At which strain along [001] under uniaxial stress does the mean nearest-neighbour distance of Si (diamond) reach 2.353 Å, within 0.001 Å? We answer this with LDA calculations in SIESTA 5.4.2. We can only run the calculations at -2, -1, 0, +1 and +2 %.

Run one is at 0 %. It gives 2.346 Å. The value so far is too low. Since stretching a crystal usually moves its atoms apart, we move to +1 %, which gives 2.350 Å.

From the last two runs, a linear estimate points to +1.8 %. Rounding to the nearest available setting, we run at +2 % and obtain 2.353 Å. That result is close enough to the target of 2.353 Å, and we stop after three runs.

All runs so far are collected in the following table, in chronological order.

| strain (%) | mean nearest-neighbour distance (Å) |
|---|---|
| 0 | 2.346 |
| 1 | 2.350 |
| 2 | 2.353 |